Finding the share of Al replaced by Zn that gives Al5Sb2P3 (I-4m2) a chosen lattice parameter a

At which share of Al replaced by Zn does the lattice parameter a of Al5Sb2P3 (I-4m2) reach 4.039 Å, within 0.006 Å? This section answers the question with PBEsol calculations in VASP 6.6.1. Calculations are available at 0, 4, 10 and 20 % and at no other settings.

A first calculation at 0 % yields 4.064 Å. The first run was made at an extreme setting, and the result was above the target. This leaves settings on one side only. We therefore try 4 % next and obtain 4.036 Å. That is close enough to 4.039 Å, and no further runs are needed. Between the runs, an interpolation gives about 3.57 % as the point where the value equals 4.039 Å exactly.